Finding the share of Si replaced by C that gives Si (P6_3/mmc) a chosen lattice parameter a

At what share of Si replaced by C does the lattice parameter a of Si (P6_3/mmc) reach 2.6878 Å, within 0.0600 Å? Calculations with PBEsol in VASP 6.6.1 answer this. The choice of setting is limited to 0, 25, 50, 75 and 100 %.

The first setting tried is 25 %. It yields 3.4748 Å. This is too high. With a single run the direction is unknown, so we test 50 % and get 3.0776 Å. A linear estimate from the last two points gives about 75 %. We run the closest available setting, 75 %, and get 2.8251 Å. Assuming a straight line through the last two runs, the target falls at about 89 %. The nearest setting, 100 %, gives 2.5009 Å. 75 % and 100 % are neighbours, and the target of 2.6878 Å falls between their results. Neither is close enough. The better of the two is 75 %, at 2.8251 Å. Between them, a straight line crosses 2.6878 Å at about 86 %.